Matching a target ionisation energy among films with (11-20) faces

We look for an ionisation energy of 5.806 eV, within 0.100 eV, among 14 films with (11-20) faces. Each candidate is calculated in turn with PBEsol in VASP. The band gap of each candidate is known from earlier calculations:

```
candidate          crystal structure             film  band gap (eV)
Sn2SeS(11-20)                   R-3m            8.3 Å            0.7
Si(11-20)                   P6_3/mmc  9.6 Å, H-capped            1.2
SrZn2SbAs(11-20)                P3m1            4.3 Å            1.4
LaLuCO(11-20)                    R3m            7.1 Å            0.7
Sn2Pb3Se4S(11-20)                R3m            8.5 Å            0.8
InBSbP(11-20)                   P3m1            3.9 Å            0.9
ZrSiC2(11-20)                 P6_3mc            8.4 Å            0.3
CaIn2P2(11-20)              P6_3/mmc            4.0 Å            0.6
AlIn4Sb2P3(11-20)                R3m            4.3 Å            1.6
Cs2O(11-20)                     R-3m            4.1 Å            0.9
La2MgTiO6(11-20)                 R-3            5.6 Å            3.4
Al2SbP(11-20)                   P3m1            6.1 Å            0.5
La2ScAlO6(11-20)                 R-3           11.1 Å            3.8
ZnSe(11-20)                 wurtzite           11.9 Å            1.9
```

In previous results for films with (11-20) faces, the ionisation energy is mostly higher when the band gap is larger. That trend guides which candidate to try.

First calculated: Sn2Pb3Se4S(11-20), giving 4.492 eV. Since the value lies below the target, we take ZnSe(11-20), whose band gap is larger at 1.9 eV. Its result is 5.744 eV. The result is within the tolerance. This is the crystal we were searching for.